Finding the biaxial strain in the (100) plane at which ZrNbSiGe (Pmmm) reaches a target in-plane stress

At what biaxial strain in the (100) plane does ZrNbSiGe (Pmmm) reach an in-plane stress of -1.148 GPa, within 0.200 GPa? Calculations with r2SCAN in VASP can answer that, as follows. The set of settings is fixed at -1, -0.5, +0.5 and +1 %, and runs outside that set are not possible.

The first run, at -1 %, gives -1.968 GPa. The value so far is too low. Since more stretching needs more tensile stress, the next setting to try is +0.5 %, which gives 1.007 GPa.

A linear estimate based on the last two runs suggests -0.59 %. The closest setting is -0.5 %, and the calculation there gives -1.008 GPa. That counts as a match for the target, and the search is finished after three runs.